Calculations with PBEsol in Quantum ESPRESSO are used to find the share of Ba replaced by Ca at which the formation energy of Ba3PbO (Pm-3m) equals -1.6396 eV/atom within 0.0100 eV/atom. The choice is limited to 0, 33.3, 66.7 and 100 %, since calculations are possible at these settings and at no others.

The search begins at 66.7 %, with a result of -1.4799 eV/atom. Since the result is too high and a single run says nothing about direction, 0 % is tried next. The result is -1.4427 eV/atom. The last step went the wrong way, so 100 %, on the other side, comes next. It gives -1.6430 eV/atom. Since the result is within the tolerance, the search ends.